Calculations with SCAN in VASP 6.6.1 are used to find which of 12 crystals that contain indium has a minimum direct gap of 2.681 eV. Candidates are taken one by one, and a deviation of up to 0.100 eV is accepted. Relaxation of the structures was done earlier, using PBEsol.

The mean atomic mass of every candidate is known beforehand:

```
candidate    structure  mean atomic mass (u)
Al2In5As6P        Imm2                    79
Al3In2P4N           Cm                    45
Al3GaIn3As7        R3m                    73
Al3GaIn3P7         R3m                    51
YGa2InO6         P-3m1                    44
GaIn2N3          P-3m1                    57
GaInO3        P6_3/mmc                    47
AlInO3             R32                    38
LuGa2InO6           R3                    53
Al5InAs4P2        Pmm2                    51
Ga2InBN4            Pm                    40
Sc2GaInS6        P-6m2                    47
```

Among crystals that contain indium, a higher mean atomic mass mostly goes with a smaller minimum direct gap, according to earlier results. The search uses this as a guide.

First comes GaInO3, with a minimum direct gap of 2.315 eV.

The value lies below the target, so the next candidate needs a lower mean atomic mass. YGa2InO6, with 44 u, gives 2.724 eV.

This crystal is the one that was looked for, and the search ends after two runs.